We look for the biaxial strain in the (010) plane at which the mean nearest-neighbour distance of Ti2CoNiSi2 (Amm2) reaches 2.3465 Å within 0.0030 Å, and answer this with PBEsol calculations in the unnamed plane-wave code. Only the settings -3, -1.5, 0, +1.5 and +3 % are open to calculation.

The first run, at 0 %, gives 2.3889 Å.

So far the result is too high, and stretching a crystal usually moves its atoms apart. The search therefore continues with −3 % and obtains 2.3473 Å.

This lies within the tolerance of the target, so the search ends.